I searched 12 crystals of space group P4/mmm that contain sulfur for a Young's modulus of 51.4 GPa, allowing 3.0 GPa either way, calculating one candidate at a time with PET-OMAD-S in UPET.

From earlier calculations I already have the mean nearest-neighbour distance of every candidate. They are listed here:

| candidate | mean nearest-neighbour distance (Å) |
|---|---|
| Sr2SeS | 3.04 |
| LaPbS2 | 2.93 |
| SnSF2 | 2.17 |
| Ba2SeS | 3.23 |
| Y2PS | 2.76 |
| CaHf2W2S6 | 2.50 |
| Ca2CdCuS4 | 2.71 |
| Ca2SeS | 2.88 |
| YScS2 | 2.66 |
| Ba2TeS | 3.34 |
| Sn2SeS | 2.92 |
| Ge2SeS | 2.73 |

Among crystals of space group P4/mmm that contain sulfur, the earlier calculations mostly pair a larger mean nearest-neighbour distance with a lower Young's modulus. I applied this rule only to crystals of space group P4/mmm that contain sulfur when choosing the next candidate.

I calculated YScS2 first. The result was 120.4 GPa. The result was above the target, so the next run was Ba2TeS, with its larger mean nearest-neighbour distance of 3.34 Å. It gave 50.3 GPa. With this result within the tolerance, the search is over after two runs, and this is the crystal I was after.